### Screening of films with (100) faces that contain tin for a target surface energy

To identify a crystal with a surface energy of 0.932 J/m² (tolerance 0.030 J/m²) among 10 films with (100) faces that contain tin, PET-MAD-S 1.6 calculations were run in UPET 0.3.1 for one candidate at a time. Previously calculated values of the mean nearest-neighbour distance for the candidates are summarised below.

| candidate | crystal structure | film | mean nearest-neighbour distance (Å) |
|---|---|---|---|
| TiSnO4(100) | I-4m2 | 3.9 Å | 1.8965 |
| Cu2AgAuSn2(100) | I4mm | 4.1 Å | 2.5693 |
| Pd2GeSn(100) | Pmn2_1 | 7.1 Å | 2.5298 |
| Ge2Sn3(100) | P4/mbm | 4.0 Å | 2.9464 |
| LaPdRuSn2(100) | I-4m2 | 8.9 Å | 2.6696 |
| Sn(100) | Imma | 14.4 Å | 3.0108 |
| CuAgPdSn(100) | Pmn2_1 | 4.5 Å | 2.6578 |
| Cu2AgSn(100) | Pmmn | 6.6 Å | 2.6485 |
| Cu3Sn(100) | Pmmn | 8.5 Å | 2.6031 |
| PdSn2Pb2(100) | P2/c | 12.0 Å | 2.8182 |

Candidates were selected using the trend found earlier for films with (100) faces that contain tin: a larger mean nearest-neighbour distance mostly came with a lower surface energy.

The initial candidate, Ge2Sn3(100), gave a surface energy of 0.334 J/m². The next candidate, Pd2GeSn(100), was chosen for its smaller mean nearest-neighbour distance of 2.5298 Å, because the previous value was too low. It gave 1.108 J/m². From the last two results, a straight line indicated a mean nearest-neighbour distance of about 2.6245 Å. Of the crystals not yet calculated, Cu3Sn(100) (2.6031 Å) was closest and gave 1.065 J/m². A linear estimate from the two most recent results put the target near a mean nearest-neighbour distance of 2.8298 Å. The closest remaining candidate was PdSn2Pb2(100), with 2.8182 Å, which yielded 0.312 J/m². A straight line through the last two results placed the target at a mean nearest-neighbour distance of about 2.6411 Å. Of the remaining candidates, Cu2AgSn(100) came closest (2.6485 Å) and gave 0.908 J/m². This crystal met the requirement, and the search ended after five runs.